Among 9 films that contain titanium, one with a density of states near the Fermi level of 0.403 states/eV per atom, within 0.010 states/eV per atom, is sought. Calculations use r2SCAN+rVV10 in the unnamed plane-wave code, one candidate per run.

The mean nearest-neighbour distance of each candidate is known from earlier calculations and is listed below.

```
candidate	crystal structure	film	mean nearest-neighbour distance (Å)
ZrHfTiN3(010)	Imm2	6.7 Å	2.15
Ti2BC(100)	P2_1/m	8.7 Å	2.01
Ti3Al2Mo(10-10)	P-3m1	11.6 Å	2.67
HfTiSi2Ge2(110)	F222	10.7 Å	2.55
Ti2CoNi2Si4(11-20)	P3m1	5.8 Å	2.29
ZrTi5N6(100)	C2/m	12.8 Å	2.09
Hf2TiC3(110)	I4/mmm	9.1 Å	2.20
Ti2In5(100)	P4/mbm	14.9 Å	2.91
TiSi(010)	Cmmm	4.2 Å	2.61
```

Among films that contain titanium, a larger mean nearest-neighbour distance has mostly gone with a higher density of states near the Fermi level in earlier results. The search uses this to choose candidates.

The search starts with Hf2TiC3(110): density of states near the Fermi level is 0.142 states/eV per atom.

TiSi(010) follows, chosen for its larger mean nearest-neighbour distance of 2.61 Å. Result: 0.408 states/eV per atom.

That meets the target within the tolerance. This crystal is the one sought, and the search ends here.